Here is the search for an ionisation energy of 6.723 eV, within 0.100 eV, among 12 films that contain fluorine. Each candidate was calculated in turn with PBEsol in VASP 6.6.1. From calculations done before, the mean nearest-neighbour distance of each candidate is as follows:

| candidate | crystal structure | film | mean nearest-neighbour distance (Å) |
|---|---|---|---|
| Li2PtF6(001) | P4_2/mnm | 4.6 Å | 1.9232 |
| RbLiF2(001) | C2/c | 11.6 Å | 2.0449 |
| KNaF2(11-20) | R-3m | 5.2 Å | 2.3492 |
| Li2BrF(11-20) | – | 8 Å, F at the surface | 2.0015 |
| YF3(10-10) | P-3m1 | 10.2 Å | 2.2218 |
| BeF2(10-11) | P6_222 | 6.6 Å | 1.5103 |
| SrF2(111) | fluorite | 6.6 Å | 2.4661 |
| NaTlF2(11-20) | R-3m | 3.5 Å | 2.2407 |
| SnPbOF2(100) | Pmmn | 8.0 Å | 2.2305 |
| SnF2(001) | P4_12_12 | 10.2 Å | 2.1024 |
| Sn2IF3(110) | Cmcm | 4.1 Å | 2.2888 |
| BaCdAsF(100) | P4/nmm | 4.4 Å | 2.5681 |

The guide here was a trend from earlier results for films that contain fluorine, in which a larger mean nearest-neighbour distance mostly comes with a lower ionisation energy.

BeF2(10-11) came first and gave 9.380 eV.

Since the result was too high, I moved to a crystal with a larger mean nearest-neighbour distance, Li2PtF6(001) (1.9232 Å), and got 6.711 eV.

That matches the target of 6.723 eV, so the search among the crystals ended here after two runs.